Among 9 crystals that contain yttrium, the aim is one with an effective electron mass of 0.19 mₑ, give or take 0.04 mₑ. The effective electron mass is calculated with r2SCAN in the unnamed code for one candidate after another. Structural relaxation was done beforehand, with PBEsol.

Earlier calculations already give the band gap of each candidate, as the table shows.

| candidate | structure | band gap (eV) |
|---|---|---|
| Y2TaNbO8 | C2 | 4.12 |
| Y4AlGaIn4N10 | Pm | 1.93 |
| Lu4Y2O9 | R3 | 4.78 |
| LuYO2F2 | R3m | 5.65 |
| LaYAl2O6 | I-42m | 4.22 |
| Y2ScInN4 | C2/m | 1.34 |
| YSc3Al2N6 | C2/m | 0.87 |
| LaLuY2O6 | Pm | 4.50 |
| YGaO3 | C2/m | 3.57 |

A useful pattern holds for crystals that contain yttrium in earlier results: a larger band gap mostly comes with a larger effective electron mass.

Starting with YGaO3, the calculation gives 0.41 mₑ. Above the target, then. Next in line is Y4AlGaIn4N10, chosen for its smaller band gap of 1.93 eV, and it gives 0.21 mₑ. This crystal fits, and the search ends here.